The task is to find the biaxial strain in the (010) plane at which the minimum direct gap of SnO (Pmn2_1) reaches 1.912 eV, within 0.010 eV. Calculations with rVV10 in VASP answer it. Only -2.4, -1.2, 0, +1.2 and +2.4 % can be used. Other settings are not available for runs.

First run: at 0 %, the value is 2.058 eV.

The value is above the target. One run does not show which way to go. So a second run is made at +2.4 %, giving 2.184 eV.

A straight line through the last two runs reaches the target at about −2.8 %. The nearest available setting is −2.4 %. It gives 1.913 eV.

The target is met. The search ends here, after three runs.